Search among crystals that contain lanthanum for a crystal with a specified Young's modulus

From 15 crystals that contain lanthanum, a crystal with a Young's modulus of 80 GPa, within 6 GPa, was sought. Each candidate was calculated individually with PBEsol in VASP 6.6.1. The formation energy of each candidate, known from earlier calculations, is listed below.

| candidate | formation energy (eV/atom) |
|---|---|
| La2MnGa6 (Fm-3m) | -0.577 |
| La4Sb3P (Pm-3m) | -1.268 |
| LaSb (rock salt) | -1.254 |
| La4PSe3 (Pm-3m) | -1.948 |
| LaCN2F (Cmcm) | -1.760 |
| LaGa2Ag3O6 (C2/m) | -1.552 |
| La3PbTe4 (Pm-3m) | -1.260 |
| LaGaO3 (cubic perovskite) | -2.760 |
| LaNbGe2O8 (I-4m2) | -2.335 |
| LaAlHg2 (Heusler) | -0.442 |
| La4SbAs3 (Pm-3m) | -1.433 |
| La3PbS4 (Pm-3m) | -1.785 |
| LaAlGe (I4_1md) | -0.743 |
| LiLa (CsCl type) | 0.177 |
| LaNbSiGeO8 (I-4m2) | -2.605 |

Candidates were selected using the trend found earlier for crystals that contain lanthanum: a higher formation energy mostly came with a lower Young's modulus.

A first calculation for LaGa2Ag3O6 yielded a Young's modulus of 103 GPa. The next candidate, La3PbTe4, was chosen for its higher formation energy of -1.260 eV/atom, because the previous value was too high. It gave 58 GPa. A linear estimate from the two most recent results put the target near a formation energy of -1.403 eV/atom. The closest remaining candidate was La4SbAs3, with -1.433 eV/atom, which yielded 97 GPa. The result was too high, so a crystal with a higher formation energy was chosen next: La4Sb3P, with a formation energy of -1.268 eV/atom. It gave 86 GPa. This value agreed with the target of 80 GPa within the tolerance, and the crystal was taken as the one sought.